Finding a crystal with a chosen surface energy among films with (11-20) faces

Goal: a surface energy of 1.71 J/m², within 0.09 J/m², among 12 films with (11-20) faces. Method: LDA in CP2K, applied to one candidate after another.

For each candidate, earlier calculations provide the mean nearest-neighbour distance. These values are collected below.

```
candidate           crystal structure   film  mean nearest-neighbour distance (Å)
GeSn2C(11-20)                     R3m  5.9 Å                                 2.16
LaYO3(11-20)                     P3m1  5.7 Å                                 2.18
NiCu(11-20)                      R-3m  5.0 Å                                 2.37
Si3Ge2C(11-20)                   P3m1  7.2 Å                                 2.11
KScO2(11-20)                     R-3m  6.4 Å                                 2.14
Ti2CO(11-20)                     R-3m  7.5 Å                                 2.02
Zn3Cd2Se2S3(11-20)                R3m  7.9 Å                                 2.33
NaBiS2(11-20)                    R-3m  4.0 Å                                 2.55
MgZnSeS(11-20)                   P3m1  8.1 Å                                 2.35
SnPbTeS(11-20)                    R3m  4.3 Å                                 2.70
CoSi2(11-20)                CdI2 type  7.0 Å                                 2.22
In2AsP(11-20)                    P3m1  4.2 Å                                 2.50
```

Among films with (11-20) faces, a larger mean nearest-neighbour distance mostly goes with a lower surface energy. Earlier results show this. It guides which candidate to try next.

1. The first candidate is In2AsP(11-20). Its surface energy comes out as 0.56 J/m².
2. The last result is too low. So the next candidate has a smaller mean nearest-neighbour distance: CoSi2(11-20), at 2.22 Å. It gives 1.76 J/m².

This is the crystal we wanted. No further candidates are needed.